# Which of the films that contain gallium has the wanted surface energy

Goal: find among 10 films that contain gallium one with a surface energy of 1.6 J/m² within 0.1 J/m². Candidates are calculated one after another using PBE in VASP. The following table gives the mean nearest-neighbour distance of each candidate. All values come from earlier calculations.

| candidate | crystal structure | film | mean nearest-neighbour distance (Å) |
|---|---|---|---|
| GaSb(110) | P4/mmm | 8.7 Å | 2.86 |
| Al4GaP5(11-20) | R3m | 7.8 Å | 2.35 |
| Al4GaSbAs4(11-20) | R3m | 6.2 Å | 2.49 |
| GaAlN2(100) | Pca2_1 | 5.5 Å | 1.82 |
| GaAuAsP(11-20) | R3m | 5.8 Å | 2.40 |
| Ga3AsN2(100) | I-4m2 | 7.0 Å | 2.02 |
| ScGaN2(11-20) | P3m1 | 5.1 Å | 1.95 |
| Al2GaAsP2(11-20) | P3m1 | 5.9 Å | 2.38 |
| GaPd2(010) | Pnma | 6.2 Å | 2.55 |
| Al2GaInN4(100) | I-4 | 9.2 Å | 1.88 |

The search relies on earlier results for films that contain gallium. In these, the surface energy is mostly lower where the mean nearest-neighbour distance is larger.

The first candidate is GaAuAsP(11-20). Its surface energy comes out as 0.4 J/m².

The result is below the target. GaAlN2(100) has a smaller mean nearest-neighbour distance (1.82 Å) and is tried next. It gives 1.7 J/m².

This is the crystal the search was for. The search ends.